### Finding the strain along [001] under uniaxial stress that gives AlFe (CsCl type) a desired mean nearest-neighbour distance

The aim here is to find the strain along [001] under uniaxial stress at which AlFe (CsCl type) has a mean nearest-neighbour distance of 2.4737 Å to within 0.0005 Å. We address this with MACE-MPA-0 in MACE 0.3.16. Runs are available at -2, -1, 0, +1 and +2 % and at no other settings.

Beginning at +2 %, we find 2.4800 Å.

The value so far is too high. Since stretching a crystal usually moves its atoms apart, the next run moved to +1 %, which gave 2.4772 Å.

The linear estimate based on the last two runs is about -0.2 %. Running at 0 %, the nearest setting on offer, gives 2.4747 Å.

Since the previous step had not gone far enough, we moved further in the same direction, to -2 %, which gives 2.4704 Å.

Between -2 % and 0 % the result passes the target. A run at -1 %, within that range, gives 2.4724 Å.

None of the settings gives a result within the tolerance. The target, 2.4737 Å, falls between the results for -1 % and 0 %, which sit next to each other in the list. Of these, 0 % comes closer, with 2.4747 Å, while a straight-line estimate between the two gives about -0.4 %.

The runs are gathered below, in the same order in which they were performed.

\begin{tabular}{lr}
\hline
strain (\%) & mean nearest-neighbour distance (Å) \\
\hline
2 & 2.4800 \\
1 & 2.4772 \\
0 & 2.4747 \\
-2 & 2.4704 \\
-1 & 2.4724 \\
\hline
\end{tabular}